Matching a target mean nearest-neighbour distance in AlGa2N3 (Imm2) by varying the thickness of a film with (010) faces

The question here is at which thickness of a film with (010) faces the mean nearest-neighbour distance of AlGa2N3 (Imm2) reaches 1.8565 Å, within 0.0020 Å. We answer it with PBEsol calculations in Quantum ESPRESSO 7.5. We were able to run the calculations at 4.7, 9.5, 14.2 and 18.9 Å, and at no other settings.

The initial setting is 9.5 Å, and it gives 1.8824 Å. That result is too high. To see which direction lowers it, a second run is made at 14.2 Å, giving 1.8919 Å. Moving the other way, to 4.7 Å, gives 1.8560 Å. This lies within the tolerance, which completes the search.

All runs discussed so far are summarized in the following table, listed in the sequence in which they were carried out.

<table>
<tr><th>thickness (Å)</th><th>mean nearest-neighbour distance (Å)</th></tr>
<tr><td>9.5</td><td>1.8824</td></tr>
<tr><td>14.2</td><td>1.8919</td></tr>
<tr><td>4.7</td><td>1.8560</td></tr>
</table>